### Which of the crystals of space group R3c has the elastic constant C11 I want?

Here the task is to find, among 9 crystals of space group R3c, a crystal whose elastic constant C11 is 433.4 GPa, with a tolerance of 10.0 GPa. Each candidate is calculated separately with SevenNet-l3i5+D3(BJ), running SevenNet 0.13.0. For each candidate the mean nearest-neighbour distance is already available from earlier calculations. I list them here.

| candidate | mean nearest-neighbour distance (Å) |
|---|---|
| Na3AsSe3 | 2.6418 |
| MgSiO3 | 1.8159 |
| AlInO3 | 1.9376 |
| ScInO3 | 2.0848 |
| LiTaO3 | 1.9488 |
| GaInS3 | 2.4101 |
| NaNbO3 | 2.0052 |
| ZrZnO3 | 2.0209 |
| ScAlO3 | 1.9185 |

I rely on a pattern seen earlier for crystals of space group R3c: those with a larger mean nearest-neighbour distance mostly show a lower elastic constant C11.

My first choice is ScInO3, with a result of 275.1 GPa. That is too low, so I turn to a crystal with a smaller mean nearest-neighbour distance: ScAlO3, at 1.9185 Å. It gives 372.3 GPa. The value falls short, so I look for a smaller mean nearest-neighbour distance and pick MgSiO3, at 1.8159 Å. Its result is 433.6 GPa. This is near enough to 433.4 GPa, and I take this crystal as the one sought.